We look for the biaxial strain in the (001) plane that gives Al2NiRh (P4/mmm) a volume per atom of 13.108 Å³, within 0.010 Å³. Each run is an RPBE calculation in GPAW. Runs were possible at a fixed set of settings only. These were -3.6, -2.4, -1.2 and 0 %.

A first calculation at 0 % gives 13.201 Å³. The current value is too high. Here the physics helps, since stretching a crystal usually gives it more volume. The next setting is therefore −2.4 %. It gives 13.032 Å³. A straight line through the last two runs hits the target at about −1.3 %. The nearest available setting is −1.2 %. It gives 13.110 Å³. That is within the tolerance, and the search ends.